## Searching crystals that contain nitrogen for a given transverse speed of sound

The question is which of these 11 crystals that contain nitrogen has a transverse speed of sound of 1.9 km/s, within 0.1 km/s. The transverse speed of sound is calculated with r2SCAN in the unnamed plane-wave code, one candidate at a time.

Earlier calculations give the volume per atom for every candidate, listed below.

```
candidate	volume per atom (Å³)
AlGaIn4N6 (P3m1)	13.999
Ta2WCN2 (P3m1)	10.692
NbMoN (P3m1)	12.953
Sc3AlGaInN6 (Cm)	10.763
W2P3N (Cm)	14.551
HfTiCN (P4/mmm)	10.981
HfNbV2N4 (P-6m2)	9.836
PaN (wurtzite)	18.414
Ti2N2O (Cmc2_1)	16.357
TaN (I4_1md)	10.774
MgSiN2 (P3m1)	10.812
```

For crystals that contain nitrogen, earlier results link a larger volume per atom to a lower transverse speed of sound in most cases. This is used to pick the next candidate.

The search begins with Ta2WCN2, which gives 4.1 km/s. The result is above the target, so I moved to a crystal with a larger volume per atom, namely Ti2N2O at 16.357 Å³. It gives 3.3 km/s. That is too high, so the next pick has a larger volume per atom: PaN, with 18.414 Å³. It gives 1.9 km/s. That result is within the tolerance of the target, so this is the crystal the search was after.